## Pressure that gives Ba3ZrTi2O9 (Pmm2) the wanted mean nearest-neighbour distance

At which pressure does the mean nearest-neighbour distance of Ba3ZrTi2O9 (Pmm2) come to 2.1263 Å? The answer is found by calculations with PET-OMat-S+D3(BJ) in UPET. A deviation of up to 0.0006 Å is accepted. Calculations are restricted to the settings 0, 1.5, 3 and 6 GPa.

The starting setting is 0 GPa. The calculated value there is 2.1292 Å. The current value is too high. It is known that pressure usually brings the atoms closer together. The search therefore moves to 3 GPa, which gives 2.1227 Å. The linear estimate through the two latest points is 1.3 GPa. Rounded to an available setting, this is 1.5 GPa. The calculation there gives 2.1259 Å. The result is close enough to the target. The search finishes after three runs.